Here we ask which of 14 crystals of space group Cm comes within 0.100 eV/atom of a formation energy of −1.515 eV/atom. Calculations with MACE-MPA-0+D3(BJ) in MACE are run for one candidate after another.

The table below gives the mean nearest-neighbour distance for each candidate, taken from earlier calculations.

```
candidate    mean nearest-neighbour distance (Å)
AlIn5P2N4                                  2.147
LaY2AlO6                                   2.076
TaNbAl2O8                                  1.877
Ta2As3P                                    2.563
AlGaIn8Sb10                                2.754
Li4Nb4S7O                                  2.364
LiSbSe2                                    2.674
GaInSe2                                    2.524
AlInO3                                     1.907
Zn5Te3Se2                                  2.515
GaInO3                                     1.966
W2MoSe2S4                                  2.434
MgZn4CdO6                                  1.993
In6SbAsP4                                  2.580
```

Among crystals of space group Cm, a larger mean nearest-neighbour distance usually goes with a higher formation energy, according to earlier results. This helps us decide which candidate to try next.

1. We begin with LaY2AlO6, which gives −3.452 eV/atom.
2. We are too low, which points to a crystal with a larger mean nearest-neighbour distance. With 2.580 Å, In6SbAsP4 fits, and it gives −0.151 eV/atom.
3. Drawing a straight line through the last two results, we expect the target near a mean nearest-neighbour distance of 2.372 Å. The closest remaining candidate is Li4Nb4S7O, at 2.364 Å, which gives −1.488 eV/atom.

This is the crystal we were looking for.